Screening crystals of space group P6_3mc for a target minimum direct gap

Task: among 10 crystals of space group P6_3mc, find one with a minimum direct gap of 0.34 eV, within 0.08 eV. Method: HSE06. Program: VASP. One candidate per run. The structures used here come from a relaxation with r2SCAN+rVV10. That step came first.

The candidates, with their known mean atomic mass:

| candidate | mean atomic mass (u) |
|---|---|
| PbSe | 143.1 |
| MoTe2 | 117.0 |
| ZrS2 | 51.8 |
| SnS2 | 60.9 |
| PbO | 111.6 |
| PbS | 119.6 |
| PbTe | 167.4 |
| PtS2 | 86.4 |
| TiS2 | 37.3 |
| PbS2 | 90.4 |

Earlier results for crystals of space group P6_3mc show a trend. Those with a higher mean atomic mass mostly have a smaller minimum direct gap. This guides the choice of candidates.

The first candidate, MoTe2, gives 1.50 eV. The last result is too high, so the search moves to a higher mean atomic mass. PbTe (167.4 u) gives 0.24 eV. Below the target. Next candidate: PbSe, with a lower mean atomic mass of 143.1 u. Result: 0.38 eV. This crystal is the one sought. The search ends.